The task: find one of 11 crystals that contain phosphorus whose longitudinal speed of sound is 2.71 km/s, within 0.20 km/s. We calculate candidates one by one with PBE+D3(BJ) in VASP. Here is the volume per atom of each candidate, as known from earlier calculations.

\begin{tabular}{lr}
\hline
candidate & volume per atom (Å³) \\
\hline
AsPTe2Se (R3m) & 24.3 \\
AlP (zinc blende) & 20.2 \\
Al4As3P (Cm) & 22.1 \\
Mg2PBr (R3m) & 26.5 \\
SrHgPBr (Pmm2) & 29.3 \\
InP (wurtzite) & 25.6 \\
InP (zinc blende) & 25.6 \\
In2AsP (P-4m2) & 27.0 \\
B2PN (Cm) & 9.6 \\
Al2PN (R3m) & 14.9 \\
GaP (zinc blende) & 20.2 \\
\hline
\end{tabular}

Earlier data on crystals that contain phosphorus show a trend. Those with a larger volume per atom mostly have a lower longitudinal speed of sound. We let this trend guide the search. The search begins with InP (wurtzite), at a longitudinal speed of sound of 4.74 km/s. We need a lower value, so we move to a larger volume per atom. SrHgPBr has 29.3 Å³ and gives 2.71 km/s. So this crystal is the one we want. The search ends.